### Search among crystals that contain barium for a given formation energy

Task: among 13 crystals that contain barium, find one with a formation energy of −0.9018 eV/atom ± 0.0800 eV/atom. Candidates are calculated one by one with PBE in Quantum ESPRESSO 7.5. Earlier calculations give the volume per atom of all candidates. They are collected in the following table.

```
candidate,structure,volume per atom (Å³)
KBa4Sb3O,I4/mcm,37.020
BaZrAl2O6,R32,11.218
Ba2AlSbO6,P4/mmm,13.350
BaSrNb2O6,P4/mmm,13.715
Ba3WO6,Fm-3m,17.865
BaVS3,P6_3/mmc,22.415
Ba2TaAlO6,P4/mmm,13.233
Ba3Mg2CdB3O9F3,R3,14.454
BaMoO3,cubic perovskite,13.442
Ba3Cd2As4,C2/m,30.573
BaZrHfSnO6,R3m,15.032
BaSrCrBiSe6,F-43m,29.125
Ba2TiSi2O8,P4bm,15.191
```

Earlier results for crystals that contain barium show that those with a larger volume per atom mostly have a higher formation energy. This trend, which holds for crystals that contain barium, was used to guide the choice.

Ba3Mg2CdB3O9F3 is calculated first: −2.7907 eV/atom.

The value falls short of the target. A larger volume per atom is chosen, that of Ba3Cd2As4 (30.573 Å³), giving −0.8616 eV/atom.

Ba3Cd2As4 meets the target with −0.8616 eV/atom, after two runs.